The aim is to find the pressure at which PbS (rock salt) has a lattice parameter a of 5.90 Å, within 0.01 Å. The runs were made with PBEsol in Quantum ESPRESSO. For this question the available settings are 0, 2, 4 and 8 GPa. No other values can be computed.

At 8 GPa, the first run yields 5.69 Å. It is known that pressure usually shortens the lattice parameters. As the value obtained so far is too low, the search moves to 4 GPa, and the result there is 5.78 Å. A linear estimate from the last two results places the target near -1.3 GPa, so the next run is at 0 GPa, the closest setting. It gives 5.90 Å. The result lies within the tolerance, and the search stops here.